# Target band gap among crystals that contain magnesium

Search over 9 crystals that contain magnesium for a band gap of 5.484 eV within 0.100 eV. Method: PW91 in SIESTA, one candidate per run. The crystal structures were relaxed beforehand with PBEsol. The mean atomic mass, already known, is listed for each candidate:

```
candidate    structure  mean atomic mass (u)
MgNi2O3          P-3m1                  31.6
MgCd3SiSnO8        R3m                  45.5
MgCuAg            Imma                  65.2
Mg3B2O6           Pnnm                  17.3
MgCdCuO3          P3m1                  41.4
Mg3ZnO4           Cmmm                  25.3
MgCdSnO3          P3m1                  50.6
Mg4ZnO5         I4/mmm                  24.3
Mg3ZnO4          Pm-3m                  25.3
```

Among crystals that contain magnesium, a higher mean atomic mass has mostly gone with a smaller band gap in earlier results, and the choice follows this. The first candidate is Mg3ZnO4 (Pm-3m), with a band gap of 2.421 eV. Below the target, so a lower mean atomic mass is needed: Mg3B2O6, at 17.3 u, gives 5.444 eV. This is the crystal sought. The search took two runs.